Identification of a crystal with the required formation energy among crystals with the wurtzite structure

Which of 9 crystals with the wurtzite structure has a formation energy of -0.22 eV/atom, within 0.04 eV/atom? Candidates are calculated one after another with RPA@r2SCAN in VASP. The crystal structures were relaxed with r2SCAN before these calculations.

For each candidate, the known mean atomic mass is given in the following table.

```
candidate  mean atomic mass (u)
AlSb                      74.37
SiC                       20.05
AlN                       20.49
HgSe                     139.78
ZnSe                      72.18
PtS                      113.57
GaSb                      95.74
SiGe                      50.36
InSb                     118.29
```

Among crystals with the wurtzite structure, a higher mean atomic mass has mostly been found together with a higher formation energy in earlier calculations, and the search is guided accordingly. A formation energy of -0.32 eV/atom is obtained for AlSb, the first candidate. Since the value is too low, GaSb is calculated next for its higher mean atomic mass of 95.74 u. The result is -0.22 eV/atom. This matches -0.22 eV/atom within the tolerance, so the search is concluded with this crystal.